We search for the share of Y replaced by Lu that gives YN (rock salt) a Poisson's ratio of 0.1711 within 0.0020. The Poisson's ratio is calculated with PET-MAD-S 1.6 in UPET. Only the settings 0, 25, 50 and 100 % are available for calculation.

The first run, at 50 %, gives 0.1606. Too low a value results. A second run at 25 % is made to find the direction and gives 0.1719. The target is met within the tolerance. The search ends with this run.